Locating the strain along [0001] under uniaxial stress at which Mg4ZnO5 (R-3m) attains a target minimum direct gap

Using Quantum ESPRESSO at the PBEsol level, we search for the strain along [0001] under uniaxial stress at which Mg4ZnO5 (R-3m) attains a minimum direct gap of 3.52 eV, to within 0.01 eV. The search is restricted to the discrete settings -1.5, -1, -0.5 and 0 %.

A first run is performed at -1 % and gives 3.49 eV. The value is too low. Since one run alone does not show which way to proceed, a further run is made at -1.5 %, which yields 3.52 eV. The target is reproduced within the tolerance, and the search terminates at this point.